## Finding the pressure that gives InCuSe2 (I-42d) a chosen mean nearest-neighbour distance

For InCuSe2 (I-42d), we searched for the pressure at which the mean nearest-neighbour distance equals 2.428 Å to within 0.002 Å, using SevenNet-l3i5+D3(BJ) as implemented in SevenNet. The setting can take only the values 0, 1, 2, 3 and 4 GPa, and no other values were available for the calculations.

At 0 GPa, the first calculation yields 2.464 Å. At this point the value is too high. It is known that pressure usually brings the atoms closer together. Following this, we chose 2 GPa, which gives 2.439 Å.

A straight line through the last two runs reaches the target at about 2.9 GPa. The nearest available setting is 3 GPa, which gives 2.428 Å. That result lies within the tolerance, so the search stops after three runs.